A search among crystals that contain oxygen for a chosen minimum direct gap

Calculations with sX-LDA in VASP 6.6.1 were made, one candidate at a time, to find which of 12 crystals that contain oxygen reached a minimum direct gap of 3.7 eV, within 0.1 eV. Before these calculations, the structures had been relaxed using r2SCAN.

The table below gives the mean atomic mass of every candidate, which was known beforehand.

```
candidate	structure	mean atomic mass (u)
PbTiO3	cubic perovskite	61
ZnSiO3	R3m	28
Ba2SnO4	I4/mmm	65
InCuSi2O6	R3	33
LaCdPO	R-3m	75
CdO	R3m	64
Ba2SiO4	I4/mmm	52
Ba2Sr2P2O	I4/mmm	75
LiNbO3	P4mm	30
LaZnPO	R-3m	63
TiSiO4	I-4m2	23
Rb2O	antifluorite	62
```

Among crystals that contain oxygen, earlier results had shown that a higher mean atomic mass was mostly accompanied by a smaller minimum direct gap. I used this to choose the next candidate.

The search began with Ba2SiO4, which gave 4.5 eV. This was too high, so a crystal with a higher mean atomic mass was tried next: LaZnPO, with a mean atomic mass of 63 u. It gave 1.7 eV. From the last two results, a straight line suggested a mean atomic mass of about 55 u. Among those left, PbTiO3 was nearest at 61 u, and its result was 2.7 eV. The closest value obtained was 4.5 eV, for Ba2SiO4. The results up to that point, read together with the rule used to choose candidates, indicated that the wanted crystal would have a mean atomic mass between 52 u and 61 u. Because no remaining candidate had a mean atomic mass within that range, the search was concluded after three runs without a match.